# Finding the biaxial strain in the (001) plane that gives NaAlSi (P4/nmm) a target strain normal to the plane

To find the biaxial strain in the (001) plane that brings the strain normal to the plane of NaAlSi (P4/nmm) to 0.57 % (within 0.10 %), I ran a series of PBEsol calculations in VASP. Runs are only possible at -2, -1, +1 and +2 %, so I'll stick to those.

My first run was at +1 %, which gives −0.58 %. The result so far is too low, and a crystal that is stretched in a plane usually gets thinner across it. That points to −2 %, and the run there gave 1.17 %.

A straight line through the last two runs reaches the target at about −1.0 %. The nearest setting I can use is −1 %, which gives 0.58 %. That falls inside the tolerance, and the search took three runs in total.